Selecting a crystal from crystals of space group Cmcm by its minimum direct gap

The target is a minimum direct gap of 4.55 eV, within 0.20 eV, and the candidates are 11 crystals of space group Cmcm. Calculations with HSE06 in VASP are run for one candidate after another. The crystal structures used here were relaxed beforehand with r2SCAN. The following table gives the mean atomic mass of every candidate, which is known in advance.

```
candidate  mean atomic mass (u)
TaNbO5                     50.6
MgSO4                      20.1
Y2HfO5                     54.5
BaSe3                      93.6
Sn                        118.7
SrPtS2O                    72.6
CsAg2Cl3                   75.8
CsAu2Cl3                  105.5
BiSbSe4                   107.8
CsPbI3                    144.2
TaVO5                      44.6
```

Previous results for crystals of space group Cmcm point to a common trend, in which candidates with a higher mean atomic mass mostly have a smaller minimum direct gap. This trend is used to pick the next candidate. Starting with Sn, the calculated minimum direct gap is 0.46 eV. To bring the value up, the next candidate should have a lower mean atomic mass. The choice is TaVO5, at 44.6 u, which gives 2.23 eV. Because the value is too low, the search turns to MgSO4, which has a lower mean atomic mass (20.1 u). The calculation gives 7.96 eV. At this point the workflow stops. The rule used to choose candidates, together with the results gathered, places the wanted mean atomic mass between 20.1 u and 44.6 u. None of the candidates not yet computed has a value in that interval, so no further run is started. The nearest result was that of TaVO5, 2.23 eV.